The search covers 12 crystals of four elements. The goal is a bulk modulus within 5.0 GPa of 127.3 GPa, computed with SevenNet-l3i5+D3(BJ) in SevenNet 0.13.0 for one candidate after another. The table lists the mean nearest-neighbour distance of each candidate, taken from earlier calculations.

```
candidate           mean nearest-neighbour distance (Å)
Y2SiGeO7 (Cm)                                    1.7893
Ba2TaAlO6 (P4/mmm)                               2.1433
GaIn5Sb3As3 (Cm)                                 2.6414
MgSc2PbO6 (Imm2)                                 2.0528
TiSn2Se3S3 (P3m1)                                2.5819
LuScNi2Sb2 (R3m)                                 2.6256
Mg3Cd3Se2S4 (Cm)                                 2.6340
Al2GaB3N6 (Cm)                                   1.6107
CsRbSnF6 (P-3m1)                                 2.2402
Bi2Sb2Te5Se (Cm)                                 3.0010
Mg2TiGeO6 (R3)                                   1.9074
Bi2Sb2Te5Se (Pm)                                 2.9580
```

In earlier results on crystals of four elements, the bulk modulus was mostly lower for those with a larger mean nearest-neighbour distance. This trend guides the choice. For Bi2Sb2Te5Se (Cm), the first candidate, the calculated bulk modulus is 36.6 GPa. The result lies below the target. A crystal with a smaller mean nearest-neighbour distance comes next, CsRbSnF6 (2.2402 Å), and gives 24.4 GPa. The result for CsRbSnF6 moved away from the target, against the rule of thumb, so the mean nearest-neighbour distance is not all that counts. The search continues. Since the value falls short of the target, we pick Al2GaB3N6, with a smaller mean nearest-neighbour distance of 1.6107 Å. Its result is 162.5 GPa. Drawing a straight line through the last two points gives a mean nearest-neighbour distance of about 1.7712 Å for the target. Y2SiGeO7, with 1.7893 Å, is the nearest remaining candidate and gives 129.2 GPa. This is the crystal the search was looking for. It took four runs.